# Finding a crystal with a specified minimum direct gap among crystals that contain carbon

We screen 9 crystals that contain carbon for a minimum direct gap of 1.596 eV, with a tolerance of 0.200 eV. Each calculation uses LAK in VASP 6.6.1 and treats a single candidate. The geometries come from an earlier relaxation with PBEsol. The mean atomic mass is already known for every candidate, as listed below.

```
candidate           mean atomic mass (u)
SiCO4 (C2)                         17.35
TiSiC2 (Cm)                        24.99
TiC (P6_3mc)                       29.94
BaSnC2S2N2Cl2 (Pm)                 44.31
MnCO3 (R-3c)                       22.99
SiCO4 (P2_1)                       17.35
Ba2Ag2TeC (P-6m2)                 105.00
HfSiC2 (P6_3mc)                    57.65
HfSiC2 (P3m1)                      57.65
```

Among crystals that contain carbon, those with a higher mean atomic mass mostly have a smaller minimum direct gap, according to earlier results. The search uses this trend.

The first candidate is TiC. Its minimum direct gap comes out as 0.637 eV.

This falls short of the target. The next candidate has a lower mean atomic mass. We choose SiCO4 (C2), with 17.35 u, which yields 5.558 eV.

A linear estimate from the last two results suggests a mean atomic mass near 27.49 u. The closest remaining candidate is TiSiC2, with 24.99 u. Its result is 1.478 eV.

This crystal is therefore the one sought, and the search ends.